# Biaxial strain in the (111) plane and the mean nearest-neighbour distance of Nb4AlTe8 (F-43m)

The aim of this series of runs is to find the biaxial strain in the (111) plane at which the mean nearest-neighbour distance of Nb4AlTe8 (F-43m) reaches 2.691 Å, within 0.002 Å. Each run is a PBEsol calculation in GPAW. The settings available for runs are -3, -1.5, 0, +1.5 and +3 %, and each run uses exactly one of them.

Starting at -3 %, the value obtained is 2.653 Å. The result up to here was too low. Given that stretching a crystal usually moves its atoms apart, the appropriate next setting was -1.5 %, and it gave 2.664 Å. A straight line through the last two runs reaches the target at about +2.2 %. The nearest available setting is +1.5 %, and the run there gives 2.680 Å. A linear estimate from the last two runs places the target near +3.6 %, so the next run is made at the nearest available setting, +3 %. It yields 2.690 Å. As this lies within the tolerance of the target, the search ended at this point.

For reference, the following table gives each of these runs in the sequence in which they were performed.

| strain (%) | mean nearest-neighbour distance (Å) |
|---|---|
| -3 | 2.653 |
| -1.5 | 2.664 |
| 1.5 | 2.680 |
| 3 | 2.690 |